Screening crystals that contain scandium for a specified elastic constant C12

With MACE-MPA-0 in MACE 0.3.16, 12 crystals that contain scandium are calculated one at a time until an elastic constant C12 within 4.00 GPa of 25.58 GPa is found.

Earlier calculations give the following values of formation energy for the candidates.

| candidate | formation energy (eV/atom) |
|---|---|
| MgSc2O4 (R3m) | -3.3393 |
| YSc2AlN4 (R3m) | -1.6202 |
| Y2ScN3 (P-3m1) | -1.7708 |
| ScCo5 (P6/mmm) | -0.1061 |
| CaMg4Sc (F-43m) | -0.0136 |
| Sc2TiBiO6 (R3) | -2.9057 |
| ScAs (rock salt) | -1.3724 |
| ScPtSn2 (P4/mmm) | -0.5684 |
| ScTaGeO (P-6m2) | -1.3646 |
| LiMg2Sc3In2 (P-4m2) | -0.2713 |
| Sc3InO (Pm-3m) | -1.5350 |
| Sc2AgAuO4 (P-6m2) | -2.3640 |

Earlier work on crystals that contain scandium shows that a higher formation energy is mostly found together with a lower elastic constant C12, and this is used to direct the search.

The search starts with ScTaGeO, which gives 103.65 GPa.

Above target. Next: ScCo5, higher formation energy (-0.1061 eV/atom). Result: 121.05 GPa.

ScCo5 does not follow the working rule: its result lies further from the target. The formation energy cannot be the whole story, so the search proceeds. Since the value lies above the target, CaMg4Sc is chosen for its higher formation energy of -0.0136 eV/atom. Its result is 23.66 GPa.

This is the crystal that was sought, and the search ends.